Finding a crystal with a given entropy at 298 K among crystals that contain arsenic

We want to find, among 11 crystals that contain arsenic, one with an entropy at 298 K of 28.57 J/(K·mol of atoms), give or take 0.30 J/(K·mol of atoms). Candidates are calculated one after another with PET-OMAD-S in UPET 0.3.1. The volume per atom of each candidate is already known from earlier calculations and is listed below.

\begin{tabular}{lr}
\hline
candidate & volume per atom (Å³) \\
\hline
GaAl3As4 (P-4m2) & 22.866 \\
Li2MgZnAs2 (P-4m2) & 18.176 \\
Ga3AsN2 (I-4m2) & 14.537 \\
Al2InSbAs2 (I-4m2) & 26.634 \\
Al4Sb3As (P-43m) & 27.475 \\
NaMgAs (P4/nmm) & 22.777 \\
Ca2AsI (R-3m) & 29.785 \\
In4AsP3 (P-43m) & 26.088 \\
Sc4As3P (Pm-3m) & 19.404 \\
Ta4As3P (C2) & 16.671 \\
Al4SbAs3 (P-43m) & 24.384 \\
\hline
\end{tabular}

In earlier work on crystals that contain arsenic, the entropy at 298 K has generally been higher where the volume per atom is larger, so we pick candidates with that in mind.

A first calculation, for Al2InSbAs2, yields an entropy at 298 K of 33.73 J/(K·mol of atoms). The result is too high. Choosing a smaller volume per atom, we take Sc4As3P, whose volume per atom is 19.404 Å³, and get 28.40 J/(K·mol of atoms). That makes this the crystal we were after, and the search is complete.